**How the thickness of a film with (10-10) faces controls the band gap of ZnO (wurtzite)**

Using LDA in CP2K, we look for the thickness of a film with (10-10) faces that brings the band gap of ZnO (wurtzite) to 0.89 eV, within 0.03 eV. The starting point is a set of structures relaxed with PBE, a different method from the one behind these results. What we have to work with is a fixed set of settings, namely 5.7, 8.5, 11.4 and 14.2 Å.

Beginning at 5.7 Å, the result is 1.34 eV. The first run lay at the limit of the available settings, and its value is too high. Of the settings left, 8.5 Å is taken next. The result is 1.02 eV. Since the last step went the right way without reaching the target, 11.4 Å is next, and it gives 0.88 eV. This lands close enough to 0.89 eV, so we are done after three runs.